### A target change in volume per atom among point defects in crystals that contain mercury

A change in volume per atom of −3.1 %, within 0.1 %, is sought among 12 point defects in crystals that contain mercury. Candidates are calculated one after another with PBEsol in CP2K. Earlier calculations provide the distance to the site's neighbours of all candidates. They are collected in the table below.

```
candidate	crystal structure	defect	mean distance to neighbours (Å)
CdHgTeSe	Pmm2	12.5% Br	2.99
Cu2HgSnSe4	I-42m	Bi-doped, cell of 40 atoms	2.81
CdHgPI	Pmm2	12.5% Al	2.35
CdHg5Te6	P1	8.33% Bi	2.96
CdHgTeS	P-4m2	25% Ga	2.52
Hg2TeSe	R3m	In-doped, cell of 28 atoms	2.73
Cd3Hg3Te4Se2	Cm	I-doped, cell of 24 atoms	3.12
CdHgS2	P6_3mc	Se-doped, cell of 32 atoms	2.64
HgTe	zinc blende	Rh-doped, cell of 32 atoms	2.57
ZnHgSeS	Pmm2	12.5% Cl, +3% biaxial strain in the (001) plane	2.77
HgS	zinc blende	3.7% Cl	2.88
ZnCdHg4Se6	Cm	16.7% P	2.44
```

Earlier results for point defects in crystals that contain mercury suggest a rule. A larger distance to the site's neighbours mostly comes with a larger change in volume per atom. Candidates were chosen with this in mind.

1. The search starts with ZnHgSeS with 12.5% Cl. The result is 1.3 %.
2. This is too high. A crystal with a smaller distance to the site's neighbours is next. This is ZnCdHg4Se6 with 16.7% P, with a distance to the site's neighbours of 2.44 Å. It gives −3.1 %.

The crystal meets the condition. The search took two runs.